This search covers 10 crystals that contain tungsten. The target is a minimum direct gap of 2.189 eV, within 0.060 eV. We run PBE in CP2K for one candidate at a time. The crystal structures were relaxed beforehand with another method, rVV10.

We already know the mean atomic mass of all candidates. The table gives it.

```
candidate,mean atomic mass (u)
W2TeSe3 (P-3m1),122
WMoSe3S (P3m1),91
ZnWO4 (C2/c),52
WMo3O12 (Pm),41
WMoTe3S (P3m1),116
WMoTe4 (Pmmn),132
WMoTe4 (P-6m2),132
WMoTe2Se2 (P3m1),115
WMoO6 (P2_1/m),47
WTeSe (P-3m1),130
```

This rule holds for crystals that contain tungsten in earlier results: if the mean atomic mass is higher, the minimum direct gap is mostly smaller. It guides the search.

For WMoTe4 (Pmmn), the first candidate, the minimum direct gap is 0.922 eV.

The result is too low. Next comes a crystal with a lower mean atomic mass. We take WMoSe3S (91 u) and get 0.791 eV.

For WMoSe3S, the value went the wrong way. The rule of thumb does not hold here. The mean atomic mass is not the only factor. The search goes on. Since the value lies below the target, we turn to WMo3O12, whose mean atomic mass is lower at 41 u. It gives 2.278 eV.

A linear estimate from the last two results gives a mean atomic mass of about 44 u. Among the crystals left, WMoO6 is nearest, at 47 u. It gives 2.171 eV.

This matches the target of 2.189 eV. The search ends here.